This entry follows a search through 10 crystals of space group P-3m1 for a volume per atom of 11.78 Å³, within 0.60 Å³. Each candidate is calculated in turn with PET-OMat-S, using UPET.

The table below gives the known mean atomic mass of each candidate.

| candidate | mean atomic mass (u) |
|---|---|
| ScAlBN3 | 20.8 |
| ZnCd2TeSe2 | 96.0 |
| Ge2Sn | 88.0 |
| CsInMo2O8 | 47.3 |
| Zr2NbCN2 | 52.6 |
| LaLuAl2O6 | 46.4 |
| ScAl2BiO6 | 40.4 |
| YbAl2Sb2 | 94.1 |
| EuMg2Bi2 | 123.7 |
| Co2PdSi6 | 43.6 |

Since earlier results for crystals of space group P-3m1 show a higher mean atomic mass mostly going with a larger volume per atom, the search follows that pattern when choosing candidates.

The first candidate is ZnCd2TeSe2, with a volume per atom of 23.87 Å³.

Since that is too high, we pick LaLuAl2O6, whose mean atomic mass is lower at 46.4 u. Its result is 12.53 Å³.

Going by a linear estimate through the last two results, the target needs a mean atomic mass of about 43.1 u. Next is Co2PdSi6, closest at 43.6 u, which gives 13.85 Å³.

Against the rule of thumb, Co2PdSi6 moved the result away from the target. The mean atomic mass clearly isn't the whole story, so the search goes on. Since that is too high, we pick ScAl2BiO6, whose mean atomic mass is lower at 40.4 u. Its result is 11.82 Å³.

ScAl2BiO6 meets the target with 11.82 Å³, after four runs.